This section searches 12 crystals of four elements for an effective hole mass of 1.14 mₑ within 0.06 mₑ, calculating one candidate at a time with PBEsol in VASP. Values of the minimum direct gap are available for every candidate from prior calculations. They are given in the table.

```
candidate,minimum direct gap (eV)
YScIn2N4 (P3m1),0.8
MgSc2PbO6 (Imm2),0.5
Mg6CdTe4Se3 (R3m),1.2
Y2Al2GaN5 (R3m),2.1
CaH12Br2O6 (P321),4.2
Y2TaNbO8 (Pnc2),3.1
ScBSF4 (F-43m),1.9
Sc2AlGaN4 (R3m),1.4
AlCuSn2P4 (I-4),0.7
Cs2CuBiF6 (Fm-3m),1.5
Al2Ga2P3Cl3 (C2),1.2
CsNbWO6 (Imma),3.0
```

In earlier results for crystals of four elements, the minimum direct gap and the effective hole mass mostly rise together, a larger minimum direct gap corresponding to a larger effective hole mass. This trend directs the search.

For AlCuSn2P4, the first candidate, the calculation gives 0.15 mₑ. The value lies below the target. Choosing a larger minimum direct gap, the next candidate is Y2Al2GaN5 at 2.1 eV, giving 1.98 mₑ. By a linear estimate, the target corresponds to a minimum direct gap of about 1.5 eV. The candidate nearest to this, Cs2CuBiF6 at 1.5 eV, yields 1.18 mₑ. This crystal is therefore the one sought, and the search ends.